The volume per atom of MgGeP2 (I-42d) should reach 17.0 Å³, within 0.2 Å³. The share of Mg replaced by Be needed for this is found from LDA calculations in GPAW. Calculations are available only at the following settings: 0, 25, 50, 75 and 100 %.

A first run is made at 75 %. It gives 18.1 Å³. Since the value is too high and its trend unknown, a second run is made at 25 %. It yields 20.4 Å³. Drawing a straight line through the last two results puts the target near 99 %. At 100 %, the nearest setting, the value is 17.0 Å³. This is within the tolerance, which ends the search after three runs.